### Finding the biaxial strain in the (0001) plane that gives Si3Ge3Sn2C2 (R3m) the wanted density

I want to find the biaxial strain in the (0001) plane at which the density of Si3Ge3Sn2C2 (R3m) reaches 5.003 g/cm³, within 0.020 g/cm³, using PBEsol calculations in VASP 6.6.1. I can only run the calculations at -2.4, -1.2, 0, +1.2 and +2.4 %.

Starting at 0 %, I get 4.922 g/cm³. The current value is too low, and stretching a crystal usually lowers its density. That points me to -1.2 %, which came out at 5.008 g/cm³. Done. -1.2 % gives 5.008 g/cm³, close enough to 5.003 g/cm³.